## Which share of Hg replaced by Zn gives CdHg3Te4 (P-43m) the volume per atom we want

So for CdHg3Te4 (P-43m), we're looking for the share of Hg replaced by Zn where the volume per atom comes out at 31.2 Å³, within 0.3 Å³. The runs are PBEsol, done in VASP. We can't pick any setting we like. We can run at 0, 33.3, 66.7 and 100 %, and only there.

We start at 100 %. That gives 29.4 Å³. Too low at the extreme setting. So we can drop that end and look only the other way. 66.7 % is next. The result is 31.0 Å³. Close enough to 31.2 Å³. We can stop.